Search log for Ba2ZrTiO6 (Pmm2): which biaxial strain in the (001) plane gives a mean nearest-neighbour distance of 2.1719 Å, with a tolerance of 0.0010 Å? Each point is a PBE calculation in VASP. Of all possible settings, only 0, +1, +2 and +3 % can be used in a run.

Starting point +1 % yields 2.1658 Å.

Current result is too low, and stretching a crystal usually moves its atoms apart. That points to +2 %, which comes out at 2.1718 Å.

This meets the tolerance. Search finished.